At which biaxial strain in the (001) plane does the band gap of Y2HfO5 (Cmcm) reach 6.580 eV, within 0.020 eV? We answer this with PBE0@PBE calculations in GPAW. All calculations use structures relaxed beforehand with r2SCAN. Our setup supports runs at -1.2, 0, +1.2 and +2.4 % only.

We start at -1.2 % and obtain 6.700 eV. The first run uses a setting at the end of the available range and gives a value that is too high. Only settings on one side remain, so the next run uses 0 %, which gives 6.627 eV. A linear estimate from the last two runs puts the target near +0.8 %. We run at +1.2 %, the closest available setting, and obtain 6.535 eV. Both neighbouring settings, 0 % and +1.2 %, miss the tolerance, although their results lie on either side of the target of 6.580 eV. Of the two, +1.2 % is closer, with 6.535 eV. A linear estimate puts the target at about +0.6 %.